The question was at which thickness of a film with (100) faces the electron affinity of SiO2 (rutile) would reach 3.919 eV, within 0.009 eV, and we answered it with PBE+D3 calculations in GPAW. We did not relax the structures in these runs. That had been done beforehand with PBE. Only the settings 6.4, 8.5, 10.6 and 12.7 Å are admissible for the calculations.

To begin with we ran at 8.5 Å, and the result was 4.008 eV. The value so far was too high. One point could not tell us the direction, so a second run at 6.4 Å was needed, and it gave 4.100 eV.

That step went the wrong way, so we crossed to the other side and ran at 10.6 Å. It gave 3.956 eV. The direction was right but the step was too short. The next run, further on at 12.7 Å, gave 3.923 eV. So we had hit the target within the tolerance and stopped.